## Finding the biaxial strain in the (001) plane that gives Ta3WMo4N4 (P4mm) a chosen density

We want the biaxial strain in the (001) plane at which Ta3WMo4N4 (P4mm) has a density of 13.125 g/cm³. A deviation of up to 0.020 g/cm³ is acceptable. The calculations use PBEsol in VASP. Runs are available only at -1.5, -0.75, 0, +0.75 and +1.5 %.

The starting point is +0.75 %. There the value is 13.252 g/cm³.
At this point the value is too high. A known fact helps here: stretching a crystal usually lowers its density. It points the search toward +1.5 %. The value for +1.5 % is 13.124 g/cm³.
That result is close enough to the target of 13.125 g/cm³. The search stops here.